I search 13 point defects in crystals that contain tungsten for a change in volume per atom of 2.2 % ± 0.2 %, calculating one candidate after another with rev-vdW-DF2 in Quantum ESPRESSO. For each candidate, the distance to the site's neighbours is already known from earlier calculations:

```json
[
  {"candidate": "WMo3Te4Se4", "crystal structure": "P-6m2", "defect": "25% Bi", "mean distance to neighbours (Å)": 2.95},
  {"candidate": "W3MoTe4Se4", "crystal structure": "Pm", "defect": "25% Br", "mean distance to neighbours (Å)": 2.62},
  {"candidate": "W2Mo2Te3S5", "crystal structure": "P3m1", "defect": "As-doped, cell of 36 atoms", "mean distance to neighbours (Å)": 2.59},
  {"candidate": "W3MoSe8", "crystal structure": "P-6m2", "defect": "Sb-doped, cell of 36 atoms", "mean distance to neighbours (Å)": 2.75},
  {"candidate": "W4TeSe7", "crystal structure": "P3m1", "defect": "I-doped, cell of 36 atoms", "mean distance to neighbours (Å)": 2.81},
  {"candidate": "TiWSe4", "crystal structure": "P-6m2", "defect": "Sc-doped, cell of 24 atoms", "mean distance to neighbours (Å)": 2.65},
  {"candidate": "W4Te3S5", "crystal structure": "P3m1", "defect": "11.1% Sb", "mean distance to neighbours (Å)": 2.80},
  {"candidate": "TaWTe2Se2", "crystal structure": "P3m1", "defect": "Bi-doped, cell of 24 atoms", "mean distance to neighbours (Å)": 2.85},
  {"candidate": "WTeSe", "crystal structure": "P-6m2", "defect": "12.5% Ta", "mean distance to neighbours (Å)": 2.78},
  {"candidate": "W2Se3S", "crystal structure": "P3m1", "defect": "I-doped, cell of 24 atoms", "mean distance to neighbours (Å)": 2.78},
  {"candidate": "W3MoTe2Se6", "crystal structure": "P3m1", "defect": "Sb-doped, cell of 36 atoms", "mean distance to neighbours (Å)": 2.89},
  {"candidate": "HfWTe3S", "crystal structure": "P3m1", "defect": "Ta-doped, cell of 24 atoms", "mean distance to neighbours (Å)": 2.51},
  {"candidate": "W2TeSe2S", "crystal structure": "P3m1", "defect": "8.33% Br", "mean distance to neighbours (Å)": 2.68}
]
```

For point defects in crystals that contain tungsten, earlier results show distance to the site's neighbours and change in volume per atom mostly rising together: a larger distance to the site's neighbours usually means a larger change in volume per atom. I pick candidates accordingly.

1. I start with I-doped W4TeSe7, which gives 0.9 %.
2. The result is below the target. Next is Sb-doped W3MoTe2Se6, whose distance to the site's neighbours is larger at 2.89 Å. It gives 2.2 %.

This crystal meets the target, which ends the search after two runs.